The share of Ge replaced by Sn at which Si5Ge3 (Amm2) attains a mean nearest-neighbour distance of 2.3966 Å, within 0.0050 Å, is sought through calculations with PBEsol in VASP 6.6.1. The runs are restricted to 0, 33.3, 66.7 and 100 %.

Run one, at 66.7 %, gives 2.4216 Å. This is too high, and the direction is not yet known, so a second run is made at 100 %, giving 2.4666 Å. A straight line through the last two runs reaches the target at about 48 %, and the nearest available setting, 33.3 %, gives 2.3972 Å. As this lies within the tolerance, no further runs are needed. The search took three runs.